Which of 10 crystals of space group P4/mbm has a maximum zone-centre phonon frequency without LO shift of 311.11 cm⁻¹, within 20.00 cm⁻¹? To answer this, SevenNet-l3i5 calculations are run in SevenNet on one candidate after another.

For each candidate, the volume per atom is already known from earlier calculations. These values are listed below.

```
candidate  volume per atom (Å³)
K3SiBr7                  34.867
GeSeS                    21.947
Ca3Ag2                   29.465
Ca3Hg2                   30.905
Sr2ZrSnO6                14.085
Th3Si2                   25.627
K3CrF7                   16.564
Cr3B2                     9.046
Th3Pb2                   32.129
Ca3In2                   32.080
```

Earlier results for crystals of space group P4/mbm indicate that a larger volume per atom mostly goes together with a lower maximum zone-centre phonon frequency without LO shift. The choice of candidates was based on this. The search begins with GeSeS, for which the calculation gives 460.89 cm⁻¹. As this is above the target, the next candidate is Ca3Ag2, whose volume per atom of 29.465 Å³ is larger. Its calculation yields 171.86 cm⁻¹. A straight line through the last two results puts the target at a volume per atom of about 25.843 Å³. Of the remaining candidates, Th3Si2 comes nearest, with 25.627 Å³, and it gives 310.38 cm⁻¹. With this result the search is complete: this crystal is the one that was looked for, and it took three runs to find it.